Finding the biaxial strain in the (010) plane that gives Mo2Te3S (Imm2) a chosen in-plane stress

The biaxial strain in the (010) plane is varied until the in-plane stress of Mo2Te3S (Imm2) comes to −1.92 GPa, within 0.20 GPa. The runs use r2SCAN+rVV10 in VASP 6.6.1. Only -1, -0.5, +0.5 and +1 % are possible as settings for the runs.

A first run at +0.5 % gives 0.86 GPa.

The current result is too high, and more stretching needs more tensile stress. The search therefore continues with −1 %, which gives −1.82 GPa.

This result is close enough to the target, so no further run is needed.